# Matching the volume per atom of Mg2TeSe (I-42d) to a target value through the biaxial strain in the (001) plane

Calculations with MACE-MPA-0 in MACE are used to find the biaxial strain in the (001) plane at which Mg2TeSe (I-42d) has a volume per atom of 30.58 Å³, to within 0.05 Å³. Calculations are available for -2.4, -1.2, 0, +1.2 and +2.4 % only.

The search is started at 0 %, which gives 30.35 Å³. So far the value is too low. +1.2 % is tried next, since stretching a crystal usually gives it more volume. It gives 30.57 Å³. This is within the tolerance, and the search is ended.